Screening crystals that contain titanium for a wanted elastic constant C33

We have 11 crystals that contain titanium and want the one whose elastic constant C33 is 282.6 GPa, within 10.0 GPa. Each candidate gets its own PET-OMat-S calculation in UPET 0.3.1, one after another.

Earlier calculations provide the volume per atom for all of the candidates, collected in this table:

```
candidate          volume per atom (Å³)
Ti6SeS5 (P-6m2)                    15.2
TiFeCoPt (P4mm)                    13.6
ZrTiTa2Co8 (P3m1)                  12.8
TiAlInCu (P4mm)                    16.4
TiTaNb5N7 (I4mm)                   10.8
Ti3Ni2Mo (P4/mmm)                  14.4
Ti6AlBSb (P-6)                     16.3
LiTi2 (P6_3/mmc)                   16.3
TiCrSe2 (P-3m1)                    17.9
TiWCN (R3m)                        10.2
TiAl6W (P4/mmm)                    15.4
```

Earlier results for crystals that contain titanium show that a larger volume per atom mostly goes with a lower elastic constant C33, and we use that to pick the next candidate.

First up is TiAl6W, which gives 254.7 GPa. Since that is too low, Ti6SeS5, with a smaller volume per atom of 15.2 Å³, is next. Result: 286.9 GPa. This is the one we wanted, and the search ends after two runs.